# Volume per atom among crystals of two elements

Which of these 13 crystals of two elements has a volume per atom of 9.9 Å³, within 1.0 Å³? Each candidate is calculated in turn, with PBE in Quantum ESPRESSO. The table gives the mean atomic mass, known for all candidates.

| candidate | structure | mean atomic mass (u) |
|---|---|---|
| PbS | CsCl type | 120 |
| BN | wurtzite | 12 |
| SnO | P4/nmm | 67 |
| TiB2 | P6/mmm | 23 |
| GaN | zinc blende | 42 |
| SnS | zinc blende | 75 |
| TiSi | Cmmm | 38 |
| WSi2 | I4/mmm | 80 |
| SrTe | CsCl type | 108 |
| CoO | I4/mmm | 37 |
| ScB | CsCl type | 28 |
| LiBr | rock salt | 43 |
| AlN | zinc blende | 20 |

Earlier results for crystals of two elements show a trend. Those with a higher mean atomic mass mostly have a larger volume per atom. This guides the choice.

1. The first candidate is GaN. Its volume per atom comes out at 11.2 Å³.
2. Since the result is too high, the next candidate has a lower mean atomic mass. This is CoO, with 37 u. Its result: 9.6 Å³.

That is close enough to 9.9 Å³. This crystal is the answer.